## Search of crystals that contain cobalt for a wanted transverse speed of sound

Calculations with PBE in VASP 6.6.1 were used to find, among 11 crystals that contain cobalt, one whose transverse speed of sound is 2.1 km/s, within 0.1 km/s. One candidate was calculated at a time.

Listed below is the volume per atom of each candidate, taken from earlier calculations.

```
candidate   structure  volume per atom (Å³)
BeCo        CsCl type                   8.7
Co2Ag       CdI2 type                  13.3
Co2Ir       CdI2 type                  12.4
Al2CoRu       Heusler                  12.6
Al2FeCo       Heusler                  11.7
TiCo2Hg       Heusler                  14.0
CoAu3      Cu3Au type                  16.6
CoAg3      Cu3Au type                  16.5
Fe2CoAu          Pmmm                  13.3
CoReP            Pnma                  11.9
CoNiSiGe         Pmm2                  12.3
```

The candidates were chosen with the help of earlier results for crystals that contain cobalt, in which a larger volume per atom mostly goes together with a lower transverse speed of sound.

For CoReP, the first candidate, the transverse speed of sound came out as 2.9 km/s. The result exceeded the target, and Co2Ag, whose volume per atom was 13.3 Å³, was chosen for its larger volume per atom. It gave 2.6 km/s. By a linear estimate through the last two results, the target lies at a volume per atom of about 15.6 Å³. Among the remaining candidates, CoAg3 is closest, at 16.5 Å³, and gave 1.8 km/s. Too low a result was obtained, and the next candidate, TiCo2Hg, was picked for its smaller volume per atom of 14.0 Å³. Its result is 2.1 km/s. This lies within the tolerance, and the search was stopped after four runs, with this crystal as the result.